The aim was to find which of 10 crystals of space group P3m1 has a maximum zone-centre phonon frequency without LO shift of 579 cm⁻¹ to within 20 cm⁻¹. Candidates were calculated one after another with UPET at the PET-OMAD-S level.

For each candidate, the volume per atom obtained in earlier calculations is summarized in the table below.

```
candidate    volume per atom (Å³)
HfMoCO                     11.143
BeCd3Se2S2                 23.564
InAgAu2                    18.177
Zr2HfCN2                   11.957
Ga3Bi2Sb                   30.581
ZrGeC2                     14.136
Ti3Ge2SnC2                 17.071
Ga3In2AuAs6                24.709
TaWCO                      12.464
Hf3VC2N2                   11.359
```

The choice of the next candidate was based on earlier results for crystals of space group P3m1, according to which a larger volume per atom is mostly accompanied by a lower maximum zone-centre phonon frequency without LO shift.

The search was started with TaWCO, giving 755 cm⁻¹. A crystal with a larger volume per atom was required, since the result was too high. For Ti3Ge2SnC2, with 17.071 Å³, the calculation yielded 712 cm⁻¹. This result is too high, so a crystal with a larger volume per atom was chosen next: BeCd3Se2S2, whose volume per atom is 23.564 Å³. It gave 565 cm⁻¹. Since this result lies within the tolerance, the search was concluded with this crystal.